### Finding the share of Sc replaced by Al that gives Sc3BiO6 (R3) a chosen volume per atom

The aim here is to find the share of Sc replaced by Al that gives Sc3BiO6 (R3) a volume per atom of 9.967 Å³, within 0.100 Å³. All runs use SCAN, in VASP. The calculations cover only the settings 0, 33.3, 66.7 and 100 %.

A first run is made at 33.3 %. The result is 11.538 Å³. This is above the target. A second run, at 100 %, is needed to find the direction. It gives 9.924 Å³. That is within the tolerance, so no further run is needed. Interpolation between the runs puts the exact value of 9.967 Å³ at about 98.2 %.